**Data for crystals of space group Cm: locating a given maximum zone-centre phonon frequency without LO shift**

Calculations with PBE in VASP are used to find, among 14 crystals of space group Cm, one whose maximum zone-centre phonon frequency without LO shift is 834 cm⁻¹ within 30 cm⁻¹. Candidates are taken one at a time.

Earlier calculations provide the volume per atom of every candidate, as listed in the following table.

| candidate | volume per atom (Å³) |
|---|---|
| Cs2Rb2Se3S3 | 36.4 |
| TaNbP4 | 16.1 |
| Ga4Sb2AsP | 26.1 |
| Cd2Hg2Te3Se | 35.0 |
| Sc2TiGeO7 | 13.2 |
| ZnCdHg2S4 | 24.9 |
| Y2HfTiO7 | 15.7 |
| Zn2Cd3TeSe4 | 28.4 |
| Ge2BiSbTe5 | 33.1 |
| Ga2AsP | 22.2 |
| ZnCd3Te2Se2 | 31.1 |
| AlIn2As2P | 26.3 |
| AlGaIn2N4 | 13.5 |
| Nb2AsP | 16.8 |

Among crystals of space group Cm, a larger volume per atom has mostly gone with a lower maximum zone-centre phonon frequency without LO shift in earlier results, and the choice of candidates is guided by this. The first calculation, for Ga4Sb2AsP, yields 324 cm⁻¹. The value is too low. A crystal with a smaller volume per atom is taken next, Sc2TiGeO7 (13.2 Å³), and gives 908 cm⁻¹. The last two results, taken on a straight line, point to a volume per atom of about 14.8 Å³. Of those still untried, Y2HfTiO7 (15.7 Å³) lies closest, and it gives 831 cm⁻¹. This is the crystal sought, as its value is close enough to 834 cm⁻¹.